### WMoSe4 (P-3m1): the biaxial strain in the (0001) plane required for a specified band gap

To locate the biaxial strain in the (0001) plane giving a band gap of 0.56 eV (within 0.02 eV) for WMoSe4 (P-3m1), a series of optB88-vdW calculations was run in CP2K. The geometries used here were taken from earlier relaxations with rev-vdW-DF2. The grid of settings comprised -1.5, 0, +1.5 and +3 % only.

The search began at 0 %, where the value was 0.85 eV.

The value was too high. To establish which way to proceed, a second run was carried out at +1.5 %, with the result 0.80 eV.

The value had moved towards the target without reaching it, so the search continued in the same direction at +3 %, giving 0.56 eV.

The value was within the tolerance, and the search was complete after three runs.

All runs described above are listed in the table below in the order in which they were performed.

| strain (%) | band gap (eV) |
|---|---|
| 0 | 0.85 |
| 1.5 | 0.80 |
| 3 | 0.56 |